At what thickness of a film with (10-10) faces does LiBr (wurtzite) reach a minimum direct gap of 4.93 eV, within 0.02 eV? Calculations with PBE in CP2K can answer that, as follows. Before these calculations, the structures had been relaxed with a different method, PBEsol. The set of settings is fixed at 3.6, 7.2, 10.7 and 14.3 Å, and runs outside that set are not possible.

A first run at 3.6 Å comes out at 5.36 eV. At an end of the range, the first value was too high. There is nothing further out to try, so the search steps inward to 7.2 Å, where the value is 5.03 eV. The result moved toward the target but did not reach it. A run further along, at 14.3 Å, gives 4.89 eV. With the target between the values at 7.2 Å and 14.3 Å, the next setting is 10.7 Å. The result is 4.93 eV. That counts as a match for the target, and the search is finished after four runs.